**Search over pressure for a chosen shortest interatomic distance of Sr2ZnMoO6 (I4/m)**

At which pressure does the shortest interatomic distance of Sr2ZnMoO6 (I4/m) come to 1.885 Å, within 0.006 Å? This was answered with r2SCAN calculations in the unnamed code. Runs were possible only at -1, 0, 3, 7, 15, 30, 50, 75 and 100 GPa.

The search started at 75 GPa, which gave 1.809 Å. The last value came out too low. As pressure usually brings the atoms closer together, the appropriate side was clear, and 7 GPa produced 1.897 Å. A straight line through the two latest runs gave about 16.3 GPa for the target, so the next run was at 15 GPa, the closest available. It gave 1.883 Å. This was within the tolerance, and the search for 1.885 Å ended after three runs.